## Finding a crystal with a set effective electron mass among crystals of two elements

This section searches 8 crystals of two elements for an effective electron mass of 0.778 mₑ, within 0.030 mₑ. Each candidate is calculated in turn with WC in Elk. These calculations start from structures relaxed with PBEsol.

For each candidate, the minimum direct gap is already known from previous calculations. The table collects these values.

```
candidate     structure  minimum direct gap (eV)
BAs         zinc blende                    3.260
CdSe           wurtzite                    0.511
ZrO2           fluorite                    3.775
HfO2           fluorite                    3.717
InP         zinc blende                    0.519
TiO2           fluorite                    1.826
SiSn        zinc blende                    0.590
Li2Se      antifluorite                    3.261
```

Among crystals of two elements, a larger minimum direct gap mostly goes with a larger effective electron mass. The search uses this to pick candidates.

The search starts with BAs. The result is 0.291 mₑ.

The result is too low. So the search turns to a larger minimum direct gap. The choice is HfO2, at 3.717 eV. Its result is 0.793 mₑ.

The result matches the target of 0.778 mₑ within the tolerance. The search ends with this crystal.